## Finding the strain along [100] under uniaxial stress that gives Mg2ZnCdSe4 (Pm) a chosen minimum direct gap

We seek the strain along [100] under uniaxial stress at which Mg2ZnCdSe4 (Pm) has a minimum direct gap of 3.213 eV, within 0.010 eV. The calculations use PBE0@PBE in GPAW 26.7.0. All structures had been relaxed with PBE before this step. The search is limited to the settings -2, -1, 0, +1 and +2 %.

The first run is at 0 %. It gives 3.124 eV. The value lies below the target. The direction is not yet known. So we try +2 %, which gives 3.019 eV. A linear estimate puts the target at about -1.7 %. The closest setting we can use is -2 %. This yields 3.210 eV. The result is close enough to 3.213 eV. No further run is needed.